### Search among crystals that contain titanium for a specified elastic constant C11

The aim is to identify, among 12 crystals that contain titanium, one whose elastic constant C11 equals 499.94 GPa within 10.00 GPa. Each candidate is calculated separately in the unnamed code using r2SCAN. Earlier calculations provide the formation energy for every candidate, as given in the following table.

| candidate | structure | formation energy (eV/atom) |
|---|---|---|
| KLaTi2O6 | Fm-3m | −3.303 |
| TiMoGe | P3m1 | −0.002 |
| TiWN | I4_1md | −0.839 |
| TiIr3 | I4/mmm | −0.644 |
| TiCo2Sn | Heusler | −0.394 |
| CaTiO3 | cubic perovskite | −3.385 |
| BaSrHfTiO6 | P4/nmm | −3.513 |
| HfTiPC | P4/mmm | −0.798 |
| Ti3Al2Mo3 | R32 | −0.290 |
| TiAlAg2 | P4mm | −0.146 |
| Zr2HfTiN4 | P4/mmm | −1.890 |
| TiAlCu2 | P4mm | −0.215 |

For crystals that contain titanium, previous results show a tendency for the elastic constant C11 to be lower where the formation energy is higher. This is used to guide the search.

HfTiPC is taken as the starting candidate, and its elastic constant C11 is found to be 318.01 GPa.

With the value too low, Zr2HfTiN4 is chosen next for its lower formation energy of −1.890 eV/atom. The calculation returns 588.21 GPa.

Too high, so TiWN is tried next, with a higher formation energy of −0.839 eV/atom. Its result is 517.28 GPa.

After three runs, the search is closed without a result. The rule used to select candidates, taken together with the values already computed, places the required formation energy between −0.839 eV/atom and −0.798 eV/atom. No untried candidate lies in this range. Of the crystals examined, TiWN came nearest, with 517.28 GPa.